Searching crystals that contain zinc for a target transverse speed of sound

We have 15 crystals that contain zinc and want one whose transverse speed of sound is 3.2 km/s, give or take 0.1 km/s. The transverse speed of sound is calculated with LDA in SIESTA, one candidate at a time.

Here is the mean nearest-neighbour distance of every candidate, as found in earlier calculations.

```
candidate    structure  mean nearest-neighbour distance (Å)
Zn3CdO4          Pm-3m                                 2.18
ZnAu3       Cu3Au type                                 2.83
MgZnPI            P3m1                                 2.41
Zn2GeSnAs4         I-4                                 2.46
TiZn3       Cu3Au type                                 2.67
Zn5Hg2TeS6         R3m                                 2.37
Zn3Te2Se         I-4m2                                 2.54
Zn6TeS5           P31m                                 2.33
MgZnSn2O6           R3                                 2.02
ZnCdHgTe3         P3m1                                 2.68
ZnS           wurtzite                                 2.31
Mg2ZnCdO4         R-3m                                 2.13
Zn3Pd            P-6m2                                 2.59
Zn2HgS3            R3m                                 2.35
ZnSnO3             R32                                 2.02
```

Earlier results for crystals that contain zinc show that those with a larger mean nearest-neighbour distance mostly have a lower transverse speed of sound. We use this to guide the choice. We began with MgZnPI, whose transverse speed of sound comes out at 1.4 km/s. That is too low, so we moved to a crystal with a smaller mean nearest-neighbour distance: MgZnSn2O6, at 2.02 Å. It gives 3.4 km/s. That is too high, so we moved to a crystal with a larger mean nearest-neighbour distance: Mg2ZnCdO4, at 2.13 Å. It gives 4.0 km/s. Contrary to the rule of thumb, Mg2ZnCdO4 took us further from the target. Clearly the mean nearest-neighbour distance doesn't decide everything, and the search goes on. To bring the value down to the target, we chose a crystal with a larger mean nearest-neighbour distance, namely Zn5Hg2TeS6 at 2.37 Å. The result is 1.9 km/s. Drawing a straight line through the two latest results, the target should sit at a mean nearest-neighbour distance of roughly 2.22 Å. Among those left, Zn3CdO4 is nearest at 2.18 Å. Its result is 3.2 km/s. That matches the target of 3.2 km/s, so this crystal is our answer and the search is done.